The aim was to find the strain along [100] under uniaxial stress that brings the minimum direct gap of BaZr3Pb2O9 (Amm2) to 3.331 eV, within 0.006 eV. I calculated it with PBE in GPAW. The structures used here were relaxed beforehand with PBEsol. The answer has to come from runs at 0, +1, +2 and +3 %, as I cannot run at any other setting.

At 0 %, the first run gives 3.412 eV.

At the extreme setting used first, the result was too high. I therefore turned to the remaining side and ran +2 %, which gives 3.332 eV. I accepted this value, since it lies within the tolerance, and made no further runs.